# On the pressure needed for a given density in ZrMoS4 (Cmmm)

To find the pressure that brings the density of ZrMoS4 (Cmmm) to 4.320 g/cm³ within 0.008 g/cm³, runs with PBEsol in VASP are made at several settings. Runs could be performed at 0, 1, 2 and 3 GPa and at no other settings.

At 3 GPa, the first run yields 4.423 g/cm³.

The value so far was too high. Since pressure raises the density, the next run moved to 2 GPa, which gave 4.385 g/cm³.

A straight line through the last two runs reaches the target at about 0.3 GPa. The nearest available setting is 0 GPa, which gives 4.305 g/cm³.

The target lies between the results at 0 GPa and 2 GPa, so the next run is at 1 GPa, between the two. It gives 4.346 g/cm³.

Between 0 GPa and 1 GPa, which are neighbours among the available settings, the target of 4.320 g/cm³ is crossed, yet both results miss the tolerance. Of these, 0 GPa comes closest at 4.305 g/cm³. Linear interpolation places the target near 0.4 GPa.